Crystals that contain sulfur and their densities: finding the one we needed

Here the task was to find, among 17 crystals that contain sulfur, a crystal with a density of 4.882 g/cm³ (tolerance 0.100 g/cm³). We worked through them one by one with Stillinger-Weber calculations in LAMMPS. For every candidate the mean atomic mass was on hand from the start, listed in the table below.

| candidate | structure | mean atomic mass (u) |
|---|---|---|
| Cd4Te2SeS | Pmm2 | 102.0 |
| Cd2HgS3 | I-4m2 | 86.9 |
| ZnCdHg4S6 | Cm | 97.7 |
| Zn7Se6S | Imm2 | 68.8 |
| Zn5SeS4 | Imm2 | 53.4 |
| Cd3TeS2 | P3m1 | 88.2 |
| Zn5Te4S | R3m | 86.9 |
| Zn2Cd3Te2Se2S | Cm | 91.3 |
| Cd5Se4S | Imm2 | 91.0 |
| Cd4HgS5 | I-4m2 | 81.1 |
| Zn3Cd5SeS7 | R3m | 66.3 |
| Zn5Te2S3 | R3m | 67.8 |
| Zn3CdS4 | P3m1 | 54.6 |
| Zn2Cd3Se3S2 | Cm | 76.9 |
| Hg6TeSeS4 | P3m1 | 128.2 |
| CdHg5S6 | P31m | 109.0 |
| Zn7Se2S5 | I-4m2 | 55.4 |

For crystals that contain sulfur, earlier results suggested that when the mean atomic mass was higher, the density was mostly higher too. That steered the choice.

Our first calculation was for Hg6TeSeS4 and gave a density of 7.939 g/cm³. That was too high, so the next crystal had a lower mean atomic mass. It was Zn3Cd5SeS7, with 66.3 u, and it gave 4.752 g/cm³. A straight line through the last two results put the target at a mean atomic mass of about 68.8 u. Of the crystals left, Zn7Se6S came nearest, with 68.8 u, and it gave 5.107 g/cm³. It was too high, so we went for a crystal with a lower mean atomic mass. That was Zn5Te2S3, at 67.8 u, and it came out at 4.830 g/cm³. So this crystal was the one, and the search ended.